**Finding a wanted Young's modulus among crystals of space group Immm that contain nitrogen**

Among 9 crystals of space group Immm that contain nitrogen, one with a Young's modulus of 193 GPa is sought. The tolerance is 3 GPa. Candidates are calculated one after the other with SevenNet-0+D3(BJ) in SevenNet. For each candidate, the volume per atom is known from previous calculations. The table collects these values.

| candidate | volume per atom (Å³) |
|---|---|
| Sc2InN3 | 11.6 |
| YSc6N7 | 11.7 |
| Lu2InN3 | 13.0 |
| Ga2InN3 | 10.8 |
| Sc6AlN7 | 10.8 |
| Sc6GaN7 | 10.9 |
| Sc4InN5 | 11.4 |
| Al2InN3 | 9.8 |
| Y2InN3 | 14.0 |

Earlier results for crystals of space group Immm that contain nitrogen show a trend. Those with a larger volume per atom mostly have a lower Young's modulus. This guides the choice. The rule applies only to crystals of space group Immm that contain nitrogen.

1. The opening candidate is Al2InN3, with a result of 306 GPa.
2. The result is above the target. So a crystal with a larger volume per atom comes next: Lu2InN3, at 13.0 Å³. It yields 215 GPa.
3. A straight line through the last two results puts the target at a volume per atom of about 13.8 Å³. Of the remaining candidates, Y2InN3 comes nearest, at 14.0 Å³. It gives 194 GPa.

It matches the target of 193 GPa. The search stops after three runs.